## Finding a wanted elastic constant C12 among crystals that contain cadmium

Question: which of 13 crystals that contain cadmium has an elastic constant C12 of 79.20 GPa, within 4.00 GPa? The elastic constant C12 is calculated with PBE in VASP 6.6.1, one candidate at a time.

The mean nearest-neighbour distance of every candidate is known from earlier calculations and listed below.

```
candidate                 mean nearest-neighbour distance (Å)
BaCd3Te4 (Pm-3m)                                        3.237
Zn2CdO3 (P3m1)                                          2.024
Mg2CdPI2Cl (P4/mmm)                                     2.843
CdAs2O6 (P-31m)                                         1.921
KCdF3 (cubic perovskite)                                2.420
CdS (P6_3mc)                                            2.570
Mg2Cd2TeS3 (P3m1)                                       2.537
HfAl2CdO6 (P-3m1)                                       1.922
Cd4SiSnO8 (F-43m)                                       1.965
CdSnSeS (P4/mmm)                                        2.851
Ba3CdF8 (Pm-3m)                                         2.529
LiCd2Ru (Heusler)                                       2.813
Mg4CdSe5 (R3m)                                          2.602
```

The choice is guided by earlier results for crystals that contain cadmium: a larger mean nearest-neighbour distance has mostly come with a lower elastic constant C12.

First up is CdSnSeS, at 53.14 GPa. The result is too low. Next comes CdS, whose mean nearest-neighbour distance is smaller (2.570 Å). It gives 46.19 GPa. CdS breaks the rule of thumb and moves away from the target. Since mean nearest-neighbour distance is not all that counts, the search goes on. Since the result falls short of the target, the next candidate is chosen with a smaller mean nearest-neighbour distance. This is Zn2CdO3, with a mean nearest-neighbour distance of 2.024 Å, and its calculation yields 83.12 GPa. This crystal fits the target, so the search stops here.